Which of the crystals of four elements has the maximum zone-centre phonon frequency without LO shift we want

You wanted to know which of the 10 crystals of four elements has a maximum zone-centre phonon frequency without LO shift of 637.0 cm⁻¹, within 20.0 cm⁻¹. Since the maximum zone-centre phonon frequency without LO shift has to be calculated for one candidate at a time, I ran them one after another with SevenNet-l3i5 in SevenNet. Below is a table of the candidates with their mean atomic mass, known in advance.

| candidate | mean atomic mass (u) |
|---|---|
| SrHf2PbO6 (P4/mmm) | 74.78 |
| ZrMoCN (P3m1) | 53.30 |
| SrZrNi4Si4 (P4mm) | 52.60 |
| Ba3ZrTi2Se9 (P4mm) | 87.31 |
| ZrHfNb2O8 (P422) | 48.63 |
| CdFePtPb (P4mm) | 142.63 |
| NbMoCN (R3m) | 53.72 |
| ZrHf2TiS8 (I-4) | 62.71 |
| CaHfCuO4 (I4mm) | 49.44 |
| Sr3Ti2SnO9 (P4/mmm) | 41.42 |

For crystals of four elements, earlier results show the mean atomic mass and maximum zone-centre phonon frequency without LO shift mostly move in opposite directions: where the mean atomic mass is higher, the maximum zone-centre phonon frequency without LO shift is mostly lower. That guided the choice.

The first candidate was Ba3ZrTi2Se9, with a maximum zone-centre phonon frequency without LO shift of 301.1 cm⁻¹. Since the result was below the target, I moved to Sr3Ti2SnO9, with a lower mean atomic mass of 41.42 u, and got 760.5 cm⁻¹. The last two results, joined by a straight line, point to a mean atomic mass of about 53.76 u. Among the remaining crystals NbMoCN is closest, with 53.72 u, and it gave 644.9 cm⁻¹. That matches 637.0 cm⁻¹, so this crystal is the one the search was after.